**Value of strain along [001] under uniaxial stress giving a required band gap for GaAs (zinc blende)**

Which strain along [001] under uniaxial stress gives GaAs (zinc blende) a band gap of 1.18 eV, within 0.02 eV? This is determined with HSE06 in VASP 6.6.1. Before these calculations, each structure was relaxed with r2SCAN. Calculations can be run at 0, +1.5, +3 and +4.5 % only.

The first run, at 0 %, gives 1.39 eV. Run one, at the limit of the range, gave too high a value, which leaves the settings on one side. Of these, +3 % is next and yields 1.19 eV. That is close enough to the target, so the search stops here.